### Adjusting the strain along [001] under uniaxial stress to give BaSrZrTiO6 (F-43m) a chosen density

The question here is at which strain along [001] under uniaxial stress the density of BaSrZrTiO6 (F-43m) reaches 5.63 g/cm³, within 0.01 g/cm³. Calculations with PBEsol in Quantum ESPRESSO answer it. Since the calculations can only be done at 0, +1.5, +3 and +4.5 %, the question really comes down to which of these settings gets closest.

Starting at 0 %, the value is 5.77 g/cm³. The current result is too high, and stretching a crystal usually lowers its density. Putting those two together, the next setting to try was +3 %. It gave 5.68 g/cm³. The last two points, joined by a straight line, hit the target at about +4.7 %. The nearest setting to that is +4.5 %, which comes out at 5.63 g/cm³. That is close enough to 5.63 g/cm³, so no further runs were needed.